Runs with PBE+D3(BJ) in VASP are to find the biaxial strain in the (0001) plane at which the volume per atom of ReMo2S6 (P3m1) is 16.878 Å³, within 0.060 Å³. The settings are limited to -3, -1.5, 0, +1.5 and +3 %.

Run 1, at 0 %, gives 17.143 Å³. The value is too high. Since stretching a crystal usually gives it more volume, the next setting is -3 %, which gives 16.567 Å³. A straight line through the last two results points to about -1.4 %. -1.5 % is the nearest setting and gives 16.860 Å³. That meets the target of 16.878 Å³ within tolerance after three runs. Search complete.